### Mean nearest-neighbour distance of TiNiGe (Pnma) as a function of pressure

For TiNiGe (Pnma), we look for the pressure that brings the mean nearest-neighbour distance to 2.412 Å, to within 0.002 Å, using PBEsol calculations in VASP. Runs can be done only at 0, 3, 6 and 9 GPa, and at no other settings.

We start at 0 GPa, which gives 2.425 Å.

So far the result is too high, and pressure usually brings the atoms closer together. That points to 6 GPa, and the run there gives 2.399 Å.

Drawing a straight line through the last two results puts the target near 3.0 GPa. We run the nearest available setting, 3 GPa, and get 2.411 Å.

After three runs, the target is met at 3 GPa, where the result is 2.411 Å.